Search log for B (R-3m): which pressure gives a mean nearest-neighbour distance of 1.710 Å, with a tolerance of 0.001 Å? Each point is a PET-MAD-S 1.6 calculation in UPET. Of all possible settings, only 0, 2.5, 5, 7.5 and 10 GPa can be used in a run.

First run at 0 GPa: 1.722 Å. Current result is too high, and pressure usually brings the atoms closer together. That points to 5 GPa, which comes out at 1.710 Å. This meets the tolerance. Search finished.